The question addressed here is the biaxial strain in the (11-20) plane needed for the density of RuBiO3 (R3c) to reach 9.918 g/cm³ within 0.010 g/cm³. It is answered by PBEsol calculations run in Quantum ESPRESSO. Calculations are available only at -1, 0, +1 and +2 %.

At 0 %, the starting point, the value is 10.094 g/cm³. It is known that stretching a crystal usually lowers its density. Given a result that is too high, the search continued with +1 %, which gave 10.007 g/cm³.

From a linear estimate through the last two points, the target lies at about +2.0 %. The next run therefore uses +2 % and gives 9.924 g/cm³. This meets the target 9.918 g/cm³ within the tolerance, and no further run is needed.